## Selecting crystals that contain sodium by bulk modulus

The search looks among 14 crystals that contain sodium for one with a bulk modulus of 36.13 GPa ± 4.00 GPa. Candidates are calculated one by one with MACE-MPA-0 in MACE 0.3.16. For each candidate, the mean nearest-neighbour distance is known from earlier calculations:

```
candidate,mean nearest-neighbour distance (Å)
NaLiNi4O6 (P-3m1),2.054
Na4Mg4SbP3 (Cm),2.659
NaSn2BiO6 (R3),2.133
Na4ClF3 (Pm-3m),2.548
Na2LiTlTe3 (P4/mmm),3.084
NaLiAl2Se4 (C222_1),2.472
NaLiLa2Sn4O12 (Pm),2.128
Na4MgZnSi2O8 (P1),1.860
NaC (I4_1/acd),1.936
NaPbO2 (P4/mmm),2.305
NaLaHf2O6 (Cmmm),2.174
NaLiAg2O2 (C2/c),2.116
Na5In3O4 (I4/mmm),2.273
NaLiTi2O4 (C2/m),2.091
```

Earlier results show a trend for crystals that contain sodium. Those whose mean nearest-neighbour distance is larger mostly have a lower bulk modulus, and this guides the selection. The search begins with NaLiLa2Sn4O12, which gives 129.00 GPa. The result exceeds the target. Moving to a larger mean nearest-neighbour distance, we take Na4Mg4SbP3 (2.659 Å), which gives 26.48 GPa. A straight line through the last two results puts the target at a mean nearest-neighbour distance of about 2.609 Å. Of the remaining crystals, Na4ClF3 comes nearest (2.548 Å) and gives 35.47 GPa. This value matches the target of 36.13 GPa within the tolerance, so the search ends with this crystal.